# Matching a prescribed density within a set of crystals that contain tantalum

Among 11 crystals that contain tantalum, we search for one with a density of 8.0 g/cm³ within 0.4 g/cm³. Candidates are computed one by one using r2SCAN in the unnamed plane-wave code. Known values of mean atomic mass for all candidates are given in the following table.

| candidate | mean atomic mass (u) |
|---|---|
| HfTa2CN2 (P3m1) | 96.7 |
| Ta2FeRuPb4O12 (I4/mmm) | 77.0 |
| TaVWC2 (R3m) | 88.0 |
| TiTa2NbN4 (R3m) | 69.8 |
| TaAlNi2 (Heusler) | 81.3 |
| TaNb3Se8 (P2/m) | 91.0 |
| Ta8NiPt3 (P422) | 174.3 |
| TaNb2WC4 (P4/mmm) | 74.8 |
| Li2TaNbSe6 (R3) | 76.2 |
| HfTaCN (R3m) | 96.4 |
| TaW7 (Cmmm) | 183.5 |

Guided by earlier results for crystals that contain tantalum, in which a higher mean atomic mass mostly accompanies a higher density, the search picks candidates accordingly. The calculation for TaNb3Se8 comes first and returns 6.7 g/cm³. A higher mean atomic mass is needed, and HfTa2CN2 (96.7 u) is calculated next, returning 14.4 g/cm³. A lower mean atomic mass is needed, and HfTaCN (96.4 u) is calculated next, returning 14.0 g/cm³. Combining the completed calculations with the search criterion places the mean atomic mass of the sought crystal between 91.0 u and 96.4 u. None of the untested candidates lies within this window. Among the crystals computed so far, TaNb3Se8 came closest, with 6.7 g/cm³.